This study searches 13 crystals of three elements for a formation energy of -0.91 eV/atom within 0.10 eV/atom. Each candidate is evaluated in turn with SCAN as implemented in VASP.

For each candidate, the mean nearest-neighbour distance is already available from earlier calculations and is reported below.

| candidate | mean nearest-neighbour distance (Å) |
|---|---|
| Si3GeSn2 (Imm2) | 2.48 |
| Al2Cu3Ag (P3m1) | 2.56 |
| ScGaN2 (P-4m2) | 2.01 |
| Lu3AlC (Pm-3m) | 2.55 |
| YGaN2 (P3m1) | 2.02 |
| Mg6SbAs3 (R-3m) | 2.67 |
| ZrSiO4 (F-43m) | 1.67 |
| MgCo2S4 (spinel) | 2.30 |
| GePb2C (P3m1) | 2.46 |
| ScInN2 (P-4m2) | 2.12 |
| Ti2SiGe (Pmma) | 2.59 |
| ScH2F (P4/mmm) | 1.95 |
| Sr3PbO4 (Pm-3m) | 2.58 |

The choice of candidates is guided by the observation, from earlier results for crystals of three elements, that a larger mean nearest-neighbour distance tends to coincide with a higher formation energy. We begin with Lu3AlC, for which the formation energy is -0.56 eV/atom. Since the result lies above the target, the next candidate should have a smaller mean nearest-neighbour distance. The choice is GePb2C (2.46 Å), giving 1.00 eV/atom. The result for GePb2C moved away from the target, contrary to the rule of thumb, indicating that the mean nearest-neighbour distance alone does not determine the outcome. The search therefore continues. With the value too high, a smaller mean nearest-neighbour distance is sought, and ScH2F (1.95 Å) is selected. It returns -1.60 eV/atom. A straight line through the last two results places the target at a mean nearest-neighbour distance of about 2.09 Å. Of the remaining candidates, ScInN2 (2.12 Å) comes closest and gives -0.98 eV/atom. The target is met by ScInN2, at -0.98 eV/atom, after four runs.